The share of Se replaced by S required for the mean nearest-neighbour distance of HfPt2TeSe5 (Cm) to reach 2.54 Å, within a tolerance of 0.01 Å, is located by a series of r2SCAN+D3(BJ) runs in VASP 6.6.1. Only the settings 0, 40, 60, 80 and 100 % were accessible to the calculations.

The first run, at 60 %, gives 2.47 Å. Since the value is too low and its dependence on the setting is not yet known, a run at 0 % is added, giving 2.55 Å. The tolerance is therefore satisfied, and the search was completed after two runs. Interpolation between the runs places a value of exactly 2.54 Å at about 7.5 %.